We determine, with PBE in Quantum ESPRESSO 7.5, the strain along [100] under uniaxial stress at which Co4Pd (Cmcm) attains a density of states near the Fermi level of 0.913 states/eV per atom to within 0.004 states/eV per atom. Calculations are available only at -3, -1.5, 0, +1.5 and +3 %.

The first run, at 0 %, gives 0.867 states/eV per atom. Since the result is too low and a single run fixes no direction, +1.5 % is tried next and gives 0.891 states/eV per atom.

A linear estimate from the last two runs points to about +2.9 %. We run the nearest setting, +3 %, and obtain 0.915 states/eV per atom. This meets the target of 0.913 states/eV per atom within tolerance, ending the search after three runs.

Below, each run is listed in the order in which it was made.

```
strain (%)  DOS within 0.2 eV of the Fermi level (states/eV per atom)
0                                                               0.867
1.5                                                             0.891
3                                                               0.915
```